This part records a search among 16 crystals of space group Pm that contain arsenic for a volume per atom of 27.003 Å³, within 0.500 Å³. Each candidate was calculated on its own with r2SCAN in VASP.

The mean atomic mass of each candidate was already known. I list it below.

```
candidate	mean atomic mass (u)
AlGaIn2As2N2	63.0
In6As4PN	86.1
AlIn7AsN7	62.7
InBSbAs	80.6
Al3Ga3Sb4As2	77.2
Al2GaIn5Sb2As6	86.9
Al2GaInSb3As	84.8
Bi2SbAs5Te6	120.0
AlB3Sb2As2	56.6
B2AsN	27.6
Al2Ga4As3P3	54.2
Al4Ga2As3P3	47.1
Sc3In2As3N8	43.8
In4SbAsP2	89.7
Al4Sb2AsP	57.2
AlBSbAs	58.6
```

The choice of candidates follows earlier results for crystals of space group Pm that contain arsenic: there, those whose mean atomic mass is higher mostly have a volume per atom that is larger as well.

I started with Al4Sb2AsP, whose volume per atom came out as 25.428 Å³.

To bring the value up, I turned to a crystal with a higher mean atomic mass. That was AlGaIn2As2N2, at 63.0 u, which gave 18.887 Å³.

The result for AlGaIn2As2N2 moved away from the target, against the rule of thumb, so the mean atomic mass is not all that counts here. I carried on with the search regardless. Since the result was too low, the next candidate needed a higher mean atomic mass. I chose In4SbAsP2, with 89.7 u, and got 28.707 Å³.

The last two results place the target at a mean atomic mass of about 85.1 u on a straight line. Nearest among the remaining crystals is Al2GaInSb3As (84.8 u), which gave 28.895 Å³.

Here Al2GaInSb3As went the wrong way, contrary to the rule of thumb. Clearly more than the mean atomic mass matters, and I went on from there. Since the result was too high, the next candidate needed a lower mean atomic mass. I chose Al3Ga3Sb4As2, with 77.2 u, and got 27.067 Å³.

That matches the target of 27.003 Å³ within the tolerance, which makes this crystal the one sought. The search took five runs.